# Selecting a candidate by Debye temperature from crystals of space group Ama2

Using SevenNet with SevenNet-0, 8 crystals of space group Ama2 are screened one at a time for a Debye temperature of 198 K, within 5 K. For each candidate, the volume per atom is already known from earlier calculations:

| candidate | volume per atom (Å³) |
|---|---|
| Zn2SnPbAs4 | 27.3 |
| Nb2VNi | 15.4 |
| ReW2Mo | 16.0 |
| CuAgHgSnSe4 | 27.3 |
| MgZnSn2As4 | 27.6 |
| Zn2AlCuTe4 | 28.8 |
| Zn2SiSnAs4 | 24.5 |
| Cr2PtW | 14.0 |

Guided by earlier results for crystals of space group Ama2, where a larger volume per atom mostly came with a lower Debye temperature, the search picks candidates accordingly.

Starting with CuAgHgSnSe4 gives a Debye temperature of 114 K.

With the result too low, the search moves to Nb2VNi, whose volume per atom is 15.4 Å³, a smaller value. It yields 328 K.

Next, Zn2SiSnAs4, picked for its larger volume per atom of 24.5 Å³ because the last value was too high. It returns 195 K.

The crystal meets the requirement, so no further candidates are checked. Total: three runs.